Identification of a crystal of prescribed density among crystals that contain iodine

A density of 6.06 g/cm³, to within 0.20 g/cm³, is sought among 8 crystals that contain iodine. One candidate at a time is calculated with PBE in VASP.

The candidates are listed below together with their known mean atomic mass.

| candidate | mean atomic mass (u) |
|---|---|
| CsI3 (Im-3m) | 128.40 |
| BaPt4I (P-43m) | 174.09 |
| HfBi2I6 (Fm-3m) | 150.87 |
| Si2I (Pnnm) | 61.02 |
| KI2 (CdI2 type) | 97.63 |
| W2IF (P4/mmm) | 128.39 |
| Y4I (Pm-3m) | 96.50 |
| SrI3 (Cu3Au type) | 117.08 |

Earlier results for crystals that contain iodine show that a higher mean atomic mass mostly goes with a higher density. This is used to guide the choice of candidates.

A first calculation is made for Y4I, giving 4.42 g/cm³. Since the result is too low, a higher mean atomic mass is required. The candidate SrI3 (117.08 u) gives 5.05 g/cm³. A straight line through the last two results puts the target at a mean atomic mass of about 150.07 u. Of the remaining candidates, HfBi2I6 comes nearest (150.87 u) and gives 6.08 g/cm³. The target, 6.06 g/cm³, is met by this crystal, which is therefore the one sought.